# Minimum direct gap screening across crystals of three elements

Among 10 crystals of three elements, I searched for a minimum direct gap of 1.34 eV within 0.08 eV, running WC in FLEUR for one candidate at a time. All calculations use structures relaxed previously with PBEsol.

Known beforehand for each candidate is its mean atomic mass:

| candidate | structure | mean atomic mass (u) |
|---|---|---|
| ZnIn2O4 | spinel | 51 |
| HfNiGe | half-Heusler | 103 |
| Mg2NF | I4_1/amd | 20 |
| CdZnS2 | P-4m2 | 60 |
| Al6AsP5 | P3m1 | 33 |
| Ta2Cd2O7 | Fd-3m | 64 |
| Hf2SN2 | P-3m1 | 83 |
| Li2AuCl3 | P-3m1 | 53 |
| BaCd2As2 | P-3m1 | 102 |
| Ru2SiGe | P2_1 | 76 |

In crystals of three elements, the mean atomic mass and minimum direct gap have mostly moved in opposite directions in earlier results: a higher mean atomic mass, a smaller minimum direct gap. That is used to pick the next candidate.

I started with Al6AsP5. Result: 2.12 eV.

That is above target. Next is CdZnS2, with a higher mean atomic mass of 60 u. Result: 1.34 eV.

This crystal meets the target within the tolerance. Total: two runs.